# Density of Ba3ZrTi2O9 (Pmm2) as a function of pressure

At which pressure does the density of Ba3ZrTi2O9 (Pmm2) come to 6.5 g/cm³, within 0.1 g/cm³? The question is addressed by calculations with PBEsol, carried out in VASP. Because the runs were restricted to 0, 2.5, 5 and 10 GPa, intermediate settings are not considered here.

Starting at 2.5 GPa, the calculation returns 6.2 g/cm³. It is known that pressure raises the density. With the current value too low, the search therefore continues at 5 GPa, where the result is 6.3 g/cm³.

From a straight line through the latest two points, the target is expected at about 10.0 GPa. The next run therefore uses 10 GPa, the closest available setting, and yields 6.5 g/cm³. In total three runs were needed, as this result falls within the tolerance.